The goal is a density of 6.63 g/cm³ for NbInTe2O2 (P2_1), give or take 0.01 g/cm³. The question is what strain along [001] under uniaxial stress gets there. We use PBEsol calculations in VASP to find out. Runs were possible at a fixed set of settings only. These were -2, -1, 0, +1 and +2 %.

A first calculation at 0 % gives 6.66 g/cm³. The current value is too high. Here the physics helps, since stretching a crystal usually lowers its density. The next setting is therefore +1 %. It gives 6.63 g/cm³. The value is within the tolerance. No further runs are needed.